# Selection by elastic constant C11 among crystals that contain oxygen

The task is to find which of 11 crystals that contain oxygen has an elastic constant C11 of 152.8 GPa, within 7.0 GPa. The elastic constant C11 is calculated for one candidate at a time with MACE-MPA-0 in MACE. The table below lists the formation energy of the candidates, taken from previous calculations.

| candidate | structure | formation energy (eV/atom) |
|---|---|---|
| HfGeO4 | R-3m | -2.403 |
| Hf3NbO8 | P4/mmm | -3.368 |
| YPbPO | P4/mmm | -1.288 |
| LaYAl2O6 | R3 | -3.219 |
| LiAlSn2O6 | R3 | -2.143 |
| In2Cd2O5 | P6_3/mmc | -1.432 |
| NaNb2AgO6 | R3 | -2.257 |
| MgGeSn2O6 | R3 | -1.803 |
| Lu2ScAlO6 | P-6m2 | -3.604 |
| ScHfTaO6 | P4_2nm | -3.466 |
| SrPd4O8 | R-3m | -0.929 |

Earlier results for crystals that contain oxygen show that those with a higher formation energy mostly have a lower elastic constant C11. This trend guides the choice of candidates here.

1. For LaYAl2O6, the first candidate, the calculation gave 284.0 GPa.
2. The value lies above the target. The next calculation was for MgGeSn2O6, which has a higher formation energy (-1.803 eV/atom), and the result was 209.2 GPa.
3. The result exceeds the target. The next candidate is therefore YPbPO, whose formation energy is higher at -1.288 eV/atom. Its result was 152.8 GPa.

YPbPO gives 152.8 GPa, which satisfies the target of 152.8 GPa. This concludes the search, which required three runs.